Search over pressure for a target maximum zone-centre phonon frequency without LO shift of CsPbI2Br (P4/mmm)

A search was made for the pressure that brought the maximum zone-centre phonon frequency without LO shift of CsPbI2Br (P4/mmm) to 98.95 cm⁻¹, within 3.00 cm⁻¹, using calculations with PBEsol in Quantum ESPRESSO 7.5. The calculations were restricted to 0, 1, 2 and 4 GPa, and no other settings were available.

The search began at 2 GPa, where the result was 140.59 cm⁻¹.

The result exceeded the target. With only one run, the direction of change was not yet known, so a further run was made at 4 GPa, which gave 169.42 cm⁻¹.

A linear estimate put the target at approximately -0.9 GPa. The closest setting that could be used was 0 GPa, where the result was 99.57 cm⁻¹.

This value satisfied the tolerance set for the target, and the search finished after three runs in total.